# Which of the crystals that contain indium has the wanted Debye temperature?

The aim is to find, among 11 crystals that contain indium, a crystal whose Debye temperature is 522.11 K within 8.00 K. We calculate one candidate after another, using PBE in GPAW. The mean atomic mass of each candidate is already known and is listed below.

```
candidate      structure  mean atomic mass (u)
ZnIn4HgS8          F-43m                    70
LiIn2Ir          Heusler                   107
Sc3InN             Pm-3m                    53
InBSbP              P3m1                    70
GaInTeS               Pm                    86
Al2InAs3            P3m1                    66
InSb         zinc blende                   118
In2TeS            Pmn2_1                    97
In2Pt       antifluorite                   142
Al2In2As3P          Pmm2                    67
InAg3         Cu3Au type                   110
```

For crystals that contain indium, earlier results suggest that the Debye temperature is mostly lower where the mean atomic mass is higher. We let this guide the search.

For the first candidate, In2TeS, the calculation gives 156.61 K. That is too low, so next comes a crystal with a lower mean atomic mass: Sc3InN, whose mean atomic mass is 53 u. It gives 517.40 K. At 517.40 K, the value for Sc3InN meets the target of 522.11 K, and we stop after two runs.